**Minimum direct gap of RbLaS2 (R-3m) as a function of biaxial strain in the (0001) plane**

At which biaxial strain in the (0001) plane does the minimum direct gap of RbLaS2 (R-3m) reach 3.778 eV, within 0.009 eV? We answer this with HSE06@PBE calculations in GPAW. The underlying crystal structures were obtained by relaxation with PBE. Calculations are available only at -2, -1, 0, +1 and +2 %.

We begin at −2 % and obtain 3.705 eV. An end setting was tried first, and its result fell below the target. Settings on one side are left, so −1 % is run next, yielding 3.778 eV. The result lies within tolerance, so the search stops after two runs.